## Control of the transverse strain of Y2PN (R-3m) through the strain along [1-100] under uniaxial stress

Using PBEsol in VASP, we searched for the strain along [1-100] under uniaxial stress at which Y2PN (R-3m) has a transverse strain of 0.252 %, within 0.040 %. Only -1.6, -0.8, +0.8 and +1.6 % are available as settings for the runs.

The run at -1.6 % gives 0.451 %. The current result is too high. Because a crystal that is stretched in one direction usually shrinks across it, the search moved to +0.8 %, which gave -0.217 %. From a straight line through the last two results, the target lies at about -0.89 %. At -0.8 %, the closest setting, the value is 0.225 %. This lies within the tolerance, which ends the search after three runs.